At which biaxial strain in the (110) plane does the mean nearest-neighbour distance of TaAl3 (I4/mmm) reach 2.68 Å, within 0.01 Å? Calculations with PBEsol in the unnamed plane-wave code answer this. We are restricted to the settings -3.6, -2.4, -1.2 and 0 %, since these are the only ones for which calculations can be run.

At 0 %, the starting point, the result is 2.71 Å. It helps here to recall that stretching a crystal usually moves its atoms apart. The value obtained so far is too high, so the next run uses -2.4 %, on the side this indicates, and yields 2.64 Å. The last two runs, joined by a straight line, point to roughly -1.0 %. At -1.2 %, the nearest available setting, the result is 2.68 Å. With this result inside the tolerance, the search is complete. It took three runs.